# Adjustment of the lattice parameter c of YCuSeO (P4/nmm) by share of Se replaced by S

At which share of Se replaced by S does the lattice parameter c of YCuSeO (P4/nmm) come to 8.478 Å, to within 0.020 Å? Calculations with HSE06 in the unnamed code are used to answer this. Calculations are available only at the following settings: 0, 25, 50, 75 and 100 %.

At 50 %, the initial calculation yields 8.580 Å. Being too high, this value calls for a second run, since the direction cannot be inferred from one point. At 0 % the result is 8.783 Å.

A linear estimate based on the last two results places the target near 75 %. The closest setting that can be used is 75 %, and it yields 8.487 Å. With this result inside the tolerance, the search is complete after three runs.